## Finding the biaxial strain in the (0001) plane that gives HgCdTe2 (P3m1) a chosen mean nearest-neighbour distance

The question is which biaxial strain in the (0001) plane brings the mean nearest-neighbour distance of HgCdTe2 (P3m1) to 2.808 Å, within 0.002 Å. Calculations with PET-OMat-S+D3(BJ) in UPET 0.3.1 answer it. Runs are possible only at -2, -1, 0, +1 and +2 %.

Starting at 0 % yields 2.830 Å. So far the result is too high. Since stretching a crystal usually moves its atoms apart, the next setting is -1 %. It gave 2.819 Å. Fitting a straight line to the last two points puts the target at about -2.0 %. The run at -2 %, the nearest option, gives 2.809 Å. This is within the tolerance. The search ends.